Matching a target density of states near the Fermi level among crystals that contain yttrium

Candidates from a set of 13 crystals that contain yttrium are calculated one at a time with LDA in VASP 6.6.1, until one shows a density of states near the Fermi level of 0.9 states/eV per atom within 0.1 states/eV per atom. The structures come from a prior relaxation with r2SCAN.

The following table gives the mean atomic mass of each candidate, available before the search.

| candidate | structure | mean atomic mass (u) |
|---|---|---|
| YPtSn | half-Heusler | 134.2 |
| YCr2B6 | Immm | 28.6 |
| YCd2PC | P4mm | 71.3 |
| YScSb | P4/nmm | 85.2 |
| Y2C | R-3m | 63.3 |
| YCu2Si2 | I4/mmm | 54.4 |
| YS | rock salt | 60.5 |
| YMg2PC | P4mm | 36.1 |
| BaYFe2O5 | P4/mmm | 46.4 |
| YIr5 | P6/mmm | 175.0 |
| SrYFe2O5 | P4/mmm | 40.9 |
| KYNb2O6 | I-42m | 41.0 |
| Ca2YPC | P4/mmm | 42.4 |

We rely on earlier results for crystals that contain yttrium, in which a higher mean atomic mass mostly accompanies a higher density of states near the Fermi level, to select among the candidates. We start with SrYFe2O5, whose density of states near the Fermi level comes out at 0.5 states/eV per atom. This is too low, so we turn to a crystal with a higher mean atomic mass: YScSb, with 85.2 u, gives 0.9 states/eV per atom. This crystal therefore matches the target of 0.9 states/eV per atom, and the search stops after two runs.